We ask at which biaxial strain in the (0001) plane the density of InAgO2 (R-3m) reaches 7.05 g/cm³, within 0.01 g/cm³. PBEsol calculations in SIESTA answer this. Calculations are available only at -1, -0.5, 0, +0.5 and +1 %.

A first run at +1 % yields 6.99 g/cm³. So far the value is too low. The next setting is +0.5 %, chosen because stretching a crystal usually lowers its density. It gives 7.04 g/cm³. This value is close enough to 7.05 g/cm³. The search is complete after two runs.